### Finding a crystal with a given maximum atomic spin moment among crystals of space group P4/mmm that contain iridium

PBE calculations in Quantum ESPRESSO 7.5, done one candidate at a time, are used to find which of 8 crystals of space group P4/mmm that contain iridium has a maximum atomic spin moment within 0.09 μB of 0.57 μB.

The table below gives the density of states near the Fermi level for each candidate, taken from earlier calculations.

| candidate | DOS within 0.2 eV of the Fermi level (states/eV per atom) |
|---|---|
| Co2IrMo | 0.87 |
| Co2NiIr | 1.48 |
| Co2AgIr | 1.12 |
| Al4CoRhIr2 | 0.25 |
| FeAuIr6 | 1.27 |
| FePtIr6 | 1.20 |
| FeNiIr2 | 1.17 |
| MnIr | 1.01 |

For crystals of space group P4/mmm that contain iridium, earlier results suggest that the maximum atomic spin moment is mostly larger where the density of states near the Fermi level is higher. We use this as a guide.

The search begins with FeAuIr6, for which the maximum atomic spin moment is 2.76 μB. This is too high, so we move to a crystal with a lower density of states near the Fermi level: Al4CoRhIr2, with 0.25 states/eV per atom. It gives 0.59 μB. This crystal therefore meets the target of 0.57 μB, and the search is complete.